Target: an effective electron mass of 1.33 mₑ for LaLuTa2O8 (C2), tolerance 0.01 mₑ. Variable: biaxial strain in the (100) plane. Calculations: LDA in VASP 6.6.1. Structural relaxation was done separately, with PBEsol, prior to these calculations. Runs are available only at the following settings: -3.6, -2.4, -1.2 and 0 %.

The search starts at -1.2 %, which gives 1.38 mₑ. Since the result exceeds the target and a single point gives no direction, a probe at -3.6 % follows. It returns 1.25 mₑ. The last two runs, joined by a straight line, give an estimate of about -2.1 %. The next run is at -2.4 %, the nearest setting available, and gives 1.33 mₑ. The result meets the target of 1.33 mₑ within tolerance. The search ends after three runs.